For Hf3Si3N8 (R3), the aim is a transverse speed of sound of 3.559 km/s within 0.040 km/s, reached by varying the share of Hf replaced by Zr. The runs use PBEsol in the unnamed code. Calculations are available only at the settings 0, 33.3, 66.7 and 100 %.

At 0 %, the initial run gives 3.118 km/s.

The value from the first run, made at the end of the available range, is too low. The search accordingly moves to the settings that remain on one side, beginning with 66.7 %, which gives 3.572 km/s.

This satisfies the tolerance, which concludes the search.